## Search over biaxial strain in its plane for a given minimum direct gap in ZrSe3 (single layer)

The aim is to find the biaxial strain in its plane at which the minimum direct gap of ZrSe3 (single layer) comes to 0.673 eV, within 0.020 eV, using optB86b-vdW calculations in VASP 6.6.1. Calculations can be carried out only at the following settings: -0.8, 0, +0.8 and +1.6 %.

A first run at 0 % yields 0.565 eV.

The result lies below the target, but one run cannot tell which way to move. At +0.8 %, the second run gives 0.677 eV. Here the result falls within the tolerance, which concludes the search.